Here is our question. Which of 10 crystals that contain magnesium has a Fermi velocity of 7.911 ×10⁵ m/s, within 0.200 ×10⁵ m/s? We calculate the Fermi velocity for one candidate at a time, using SCAN in VASP. The crystal structures were relaxed before these calculations. This was done with another method, PBEsol.

Before starting, look at the mean atomic mass. The table gives it for all candidates.

```
candidate	structure	mean atomic mass (u)
MgNiAsCl	P-6m2	48.34
MgHgTeSe	R3m	107.87
MgCoO2	P4/mmm	28.81
MgCo	WC type	41.62
MgSiP2	R-3m	28.58
MgSiSb2	R-3m	73.98
MgCoAsCl	P3m1	48.40
MgIn2As	Cm	82.22
MgCrO2	P4/mmm	27.07
MgSiAs2	R-3m	50.56
```

We can use earlier results for crystals that contain magnesium. In these, a higher mean atomic mass usually comes with a higher Fermi velocity. So the mean atomic mass helps us choose. Our first choice is MgCoO2. For it we obtain 3.531 ×10⁵ m/s. The target is higher than this. We move to a crystal with a higher mean atomic mass. That is MgSiSb2, at 73.98 u. The result is 7.828 ×10⁵ m/s. So this crystal matches the target of 7.911 ×10⁵ m/s. We can stop the search now.